# Which of the crystals of two elements has the wanted band gap

Here the target is a band gap of 5.7 eV, within 0.4 eV. There are 9 crystals of two elements to choose from. We work through them one at a time with RS-DDH in VASP. Before these calculations, each crystal structure had been relaxed with HSE06+D3.

The table below gives the known mean atomic mass of each candidate.

| candidate | structure | mean atomic mass (u) |
|---|---|---|
| Se2C | Pbcn | 56.7 |
| HgF | I4/mmm | 109.8 |
| CO2 | Pbcn | 14.7 |
| CS2 | Pbcn | 25.4 |
| CO2 | Cmce | 14.7 |
| Te2C | Pbcn | 89.1 |
| Sb2Se3 | Pnma | 96.1 |
| GaSe | P-6m2 | 74.3 |
| HgCl2 | Pnma | 90.5 |

Among crystals of two elements, a higher mean atomic mass mostly goes with a smaller band gap. We use this to choose the next candidate.

We begin with Te2C. It gives 1.9 eV. This is below the target. Next comes Se2C, whose mean atomic mass is lower: 56.7 u. It gives 4.2 eV. Drawing a straight line through the last two results suggests a mean atomic mass of about 35.6 u. Next is CS2, which comes nearest with 25.4 u. It returns 5.6 eV. That is the crystal we wanted. It took three runs.